## Finding the share of As replaced by P that gives Al2In3As5 (Imm2) a chosen bulk modulus

We want to find the share of As replaced by P at which Al2In3As5 (Imm2) has a bulk modulus of 49.4 GPa, with a tolerance of 0.8 GPa. To do this, we run SevenNet-0 calculations in SevenNet 0.13.0 at several settings. Runs were not possible at arbitrary settings. We could use 0, 20, 60, 80 and 100 % and no others.

At 20 %, the starting point, the calculation yields 53.6 GPa.

The value is above the target. With only one point we cannot yet say in which direction to move, so we try 80 % next and get 64.0 GPa.

We stepped the wrong way. Going the other way, to 0 %, gives 49.9 GPa.

The value is within the tolerance, which completes the search after three runs.